Which of 11 crystals with the half-Heusler structure has a maximum zone-centre phonon frequency without LO shift of 188.2 cm⁻¹, within 5.0 cm⁻¹? To find out, I calculated the maximum zone-centre phonon frequency without LO shift for one candidate at a time. I used SevenNet-l3i5 in SevenNet. The next table shows one value per candidate. It is the bulk modulus, taken from earlier calculations.

```
candidate  bulk modulus (GPa)
HfCoSi                    132
TaFeSb                    179
ZnAlAu                     85
RuMoSi                    205
NiRuSi                    323
NbFeSb                    173
ZrPtGe                    147
HfRuSi                    112
ErZnPb                     65
VFeSb                     208
CoPtSi                    190
```

Earlier results for crystals with the half-Heusler structure show a trend. Those with a higher bulk modulus mostly have a higher maximum zone-centre phonon frequency without LO shift. We use this to guide the choice. The first crystal to be calculated is HfCoSi. It gives 287.1 cm⁻¹. The last result is above the target. So I looked for a lower bulk modulus. ErZnPb has a bulk modulus of 65 GPa and gives 154.2 cm⁻¹. I drew a straight line through the last two results. It meets the target at a bulk modulus of roughly 82 GPa. ZnAlAu is nearest to this, with 85 GPa, and gives 186.6 cm⁻¹. This crystal meets the target. No further candidates need to be checked.